**Finding the strain along [001] under uniaxial stress that gives NbWO4 (Cmmm) the wanted volume per atom**

In this exercise, the strain along [001] under uniaxial stress is varied until the volume per atom of NbWO4 (Cmmm) lies within 0.01 Å³ of 11.44 Å³. The volume per atom is calculated with PET-OMAD-S in UPET. Keep in mind that calculations are possible at 0, +0.75, +1.5 and +2.25 % only.

Starting at 0 %, the result is 11.32 Å³.

So far the result is too low, and it is known that stretching a crystal usually gives it more volume. The search therefore continues with +1.5 % and obtains 11.40 Å³.

Taking a straight line through the last two points, the target falls at about +2.25 %. Running at the nearest setting, +2.25 %, gives 11.44 Å³.

The target of 11.44 Å³ is now met within the tolerance, and the search is complete.

The table below lists every run described above, in the order in which they were made.

| strain (%) | volume per atom (Å³) |
|---|---|
| 0 | 11.32 |
| 1.5 | 11.40 |
| 2.25 | 11.44 |